The question was which of 16 crystals that contain titanium had a longitudinal speed of sound of 7.043 km/s, within 0.200 km/s. I calculated the longitudinal speed of sound for one candidate at a time with PET-MAD-S 1.6 in UPET.

Earlier calculations had given the mean nearest-neighbour distance for every candidate, listed below.

```
candidate      structure  mean nearest-neighbour distance (Å)
KTiTlF6             P3m1                                2.091
TiSiN2              R-3m                                1.981
Hf2TiCN2              Pm                                2.216
Ti6CN5             P-3m1                                2.121
TiCu4GeSe3S3          Cm                                2.292
ZrHf2TiSi4            Pm                                2.543
TiRu2W            P4/mmm                                2.646
HfTi2VN4            Pmm2                                2.124
Ti2Al2RhIrRu2       I4mm                                2.610
Hf3TiAl2C2          P3m1                                2.394
Hf2Ti3C5            R-3m                                2.225
HfTiIr2Si4            Pm                                2.415
TiNbGeC              R3m                                2.298
TiNbCN              C2/m                                2.164
HfTiSi          P6_3/mmc                                2.683
TiAlMo2C2       P6_3/mmc                                2.239
```

Among crystals that contain titanium, earlier results showed mean nearest-neighbour distance and longitudinal speed of sound mostly moving in opposite directions: a larger mean nearest-neighbour distance usually meant a lower longitudinal speed of sound. This guided the choice. I started with HfTi2VN4, which gave 7.915 km/s. The result was above the target, so the next candidate needed a larger mean nearest-neighbour distance. I chose Hf2Ti3C5 (2.225 Å), which gave 7.454 km/s. A straight line through the last two results put the target at a mean nearest-neighbour distance of about 2.315 Å. Of the crystals left, TiNbGeC came nearest (2.298 Å), and it gave 6.057 km/s. From a linear estimate based on the last two results, the target corresponded to a mean nearest-neighbour distance of roughly 2.246 Å. The closest remaining candidate was TiAlMo2C2, at 2.239 Å, which gave 7.046 km/s. With this crystal inside the tolerance, the search was complete after four runs.